## Screening films with (110) faces that contain tungsten for a target surface energy

The task was to identify which of 9 films with (110) faces that contain tungsten has a surface energy of 3.07 J/m² within 0.06 J/m². The surface energy was computed successively for individual candidates with PET-OMat-S in UPET 0.3.1. Earlier calculations provide the mean nearest-neighbour distance for all candidates, as summarised below.

| candidate | crystal structure | film | mean nearest-neighbour distance (Å) |
|---|---|---|---|
| TaW3(110) | Fm-3m | 6.7 Å | 2.712 |
| TaWMo2(110) | Heusler | 9.0 Å | 2.681 |
| Tl2WCl6(110) | Fm-3m | 10.7 Å | 2.595 |
| W(110) | bcc | 11.2 Å | 2.698 |
| WMoN2(110) | I4mm | 8.0 Å | 2.020 |
| W6C5(110) | C2/m | 13.1 Å | 2.078 |
| WSi2(110) | I4/mmm | 9.1 Å | 2.540 |
| NbCrW2P2(110) | P4mm | 9.0 Å | 2.430 |
| WMo(110) | CsCl type | 6.7 Å | 2.677 |

The choice of candidates was guided by earlier results for films with (110) faces that contain tungsten, in which a larger mean nearest-neighbour distance mostly goes with a higher surface energy. The calculation for WSi2(110), taken first, gives 2.05 J/m². Since the result is too low, TaW3(110), whose mean nearest-neighbour distance is larger at 2.712 Å, was calculated next, giving 3.08 J/m². The result lies within the tolerance, and this crystal is therefore the one sought.